Determination of the biaxial strain in the (001) plane that gives In3AuSn (Cm) the required density

The question addressed here is which biaxial strain in the (001) plane gives In3AuSn (Cm) a density of 8.76 g/cm³, with a tolerance of 0.02 g/cm³. The answer is obtained from PET-MAD-S 1.6 calculations in UPET 0.3.1. The set of admissible settings is restricted to -2.4, -1.2, 0, +1.2 and +2.4 %.

The first run, at 0 %, gives 8.92 g/cm³. At this stage the result is too high. It is known that stretching a crystal usually lowers its density. The search therefore moves to +2.4 %, where the calculated value is 8.75 g/cm³.

This value agrees with the target of 8.76 g/cm³ within the tolerance, so no further run is required. The setting at which the value would equal 8.76 g/cm³ exactly is, by interpolation, about +2.26 %.